# Choice of a crystal among crystals of three elements by mean nearest-neighbour distance

A mean nearest-neighbour distance of 2.59 Å, within 0.04 Å, is the target for a search among 15 crystals of three elements. The calculations use r2SCAN in the unnamed plane-wave code, one candidate after another.

Known values of the mean atomic mass for all candidates:

```
candidate         structure  mean atomic mass (u)
GaInS3                  R32                 56.14
Ba2SnO4                Pnma                 65.34
TiGeO3     cubic perovskite                 33.70
WMoN2                  Pmm2                 76.95
Sr2ZnPt                 R3m                108.93
La2BC3                 Amm2                 54.11
TiNi4Ge3              Im-3m                 62.57
ZnIn2S4              spinel                 60.47
Ga3AlN4                R-3m                 36.52
MnNiSn             P6_3/mmc                 77.45
TlBiSe2                R-3m                142.83
ScTa3O9                Pnma                 56.29
Cd3TeSe2             Cmc2_1                103.80
Al2In3Sb5               R3m                100.72
MgZrN2                 R-3m                 35.89
```

The search is guided by a trend seen in earlier results for crystals of three elements: where the mean atomic mass is higher, the mean nearest-neighbour distance is mostly larger as well.

The calculation for La2BC3 comes first and yields 1.78 Å.

The result is too low. A crystal with a higher mean atomic mass follows, Sr2ZnPt at 108.93 u, and gives 2.89 Å.

The last two results, joined by a straight line, call for a mean atomic mass near 94.11 u. Among those left, Al2In3Sb5 (100.72 u) is closest. It gives 2.74 Å.

Too high, so the search moves to a lower mean atomic mass. The choice is MnNiSn, with 77.45 u, which gives 2.61 Å.

At 2.61 Å, MnNiSn reaches the target of 2.59 Å, after four runs.